I ask which of 12 films that contain titanium has an ionisation energy of 7.286 eV, within 0.100 eV, and calculate the ionisation energy one candidate at a time with PBE in GPAW. I start from the mean nearest-neighbour distance values of the candidates, known from earlier calculations and collected in the following table.

| candidate | crystal structure | film | mean nearest-neighbour distance (Å) |
|---|---|---|---|
| LaTi2TaO8(100) | I-4m2 | 7.1 Å | 1.8781 |
| TiS(11-20) | WC type | 6.5 Å | 2.4129 |
| TiO2(110) | I4_1/amd | 5.4 Å | 1.8254 |
| Rb2TiCl6(111) | Fm-3m | 11.8 Å | 2.6169 |
| Ti5Te4(001) | I4/m | 3.7 Å | 2.6257 |
| TiPtGe(110) | half-Heusler | 10.6 Å | 2.5415 |
| KTiS2(11-20) | R-3m | 5.5 Å | 2.5748 |
| TiSnS4(110) | Imma | 10.2 Å | 2.3964 |
| TiS2(001) | Fd-3m | 9.6 Å | 2.3423 |
| TiCu4S4(001) | I-42m | 10.7 Å | 2.2994 |
| LaTiTaO6(11-20) | P312 | 5.3 Å | 1.9138 |
| Ti3Pt3SiGe2(11-20) | P3m1 | 8.4 Å | 2.5096 |

Earlier results for films that contain titanium show that those with a larger mean nearest-neighbour distance mostly have a lower ionisation energy. I use this trend to guide the choice of the next candidate. I start with TiS(11-20), whose ionisation energy comes out as 3.814 eV. The result falls short of the target. I therefore choose TiO2(110), whose mean nearest-neighbour distance is smaller at 1.8254 Å, and obtain 7.250 eV. This crystal matches the target of 7.286 eV within the tolerance, so it is the one I was looking for. The search took two runs.